# Adjusting pressure to reach a target lattice parameter c in SiSn3O8 (Cmmm)

To find the pressure that gives SiSn3O8 (Cmmm) a lattice parameter c of 6.0489 Å (within 0.0060 Å), we ran a series of rigid-ion Morse calculations in LAMMPS. Keep in mind that the calculations are available at 0, 5, 10, 15 and 20 GPa and at no other settings.

Starting at 0 GPa, we obtain 6.1468 Å.

The current value is too high, and pressure usually shortens the lattice parameters. This points to 5 GPa as the next setting. The run gives 6.1110 Å.

The last two runs suggest, by a straight line, a setting of about 13.7 GPa. At 15 GPa, the closest available, the result is 6.0467 Å.

That meets the target within the tolerance, which ends the search after three runs.